Here we search 10 crystals that contain rhenium for a volume per atom of 25.402 Å³, to within 0.400 Å³. Each candidate is calculated in turn with rev-vdW-DF2, using CP2K.

The table below gives the known mean atomic mass of each candidate.

| candidate | mean atomic mass (u) |
|---|---|
| HfReSe2S2 (P3m1) | 98 |
| ReMoTe4 (P2_1/m) | 132 |
| ReWO6 (P4/mmm) | 58 |
| Re3WTe7S (Pm) | 139 |
| ReW3Se4S4 (P3m1) | 98 |
| ReMo3S8 (Imm2) | 61 |
| YRe2SiC (Cmcm) | 100 |
| Nb2ReWS8 (Pmm2) | 68 |
| ReMoS4 (Pm) | 68 |
| ReSeS (R3m) | 99 |

The choice is guided by a trend seen earlier for crystals that contain rhenium: those with a higher mean atomic mass tend to have a larger volume per atom.

1. Candidate one is ReSeS, and it gives 18.721 Å³.
2. Too low, so the next pick has a higher mean atomic mass. That is Re3WTe7S, at 139 u, and it comes out at 25.377 Å³.

This crystal fits the target, and the search ends here.